Searching crystals of three elements for a target effective hole mass

Among 11 crystals of three elements, we search for an effective hole mass of 0.376 mₑ, with a tolerance of 0.020 mₑ. The effective hole mass is calculated for one candidate after another, with GLLB-SC in GPAW. The crystal structures were relaxed with r2SCAN before these calculations. We already have the minimum direct gap for each candidate from earlier calculations. Here they are.

```
candidate  structure  minimum direct gap (eV)
SrMgTe2         R-3m                     3.88
Al5GaSb6          Cm                     1.49
Zn2SeS           R3m                     2.62
NaInTe2       I4/mcm                     1.68
B3As2P          Imm2                     2.36
GaAl3As4          Cm                     1.84
Cu4ICl3        P-43m                     2.32
AlBN2         Pca2_1                     7.59
SrAs2C          R-3m                     1.54
GaAlSb2          R3m                     0.65
AlIn3N4         C2/m                     1.91
```

The choice was guided by earlier results for crystals of three elements. In that group, those with a larger minimum direct gap mostly have a larger effective hole mass.

The first candidate is GaAl3As4. Its effective hole mass comes out as 0.289 mₑ. Since the result is too low, we look for a larger minimum direct gap. B3As2P has 2.36 eV. Its result is 0.260 mₑ. For B3As2P, the result went the wrong way. The rule of thumb does not hold here. The minimum direct gap alone does not decide the result. The search goes on. Since the result is too low, we look for a larger minimum direct gap. SrMgTe2 has 3.88 eV. Its result is 0.384 mₑ. This result is within the tolerance, so the search is over. This is the crystal we wanted.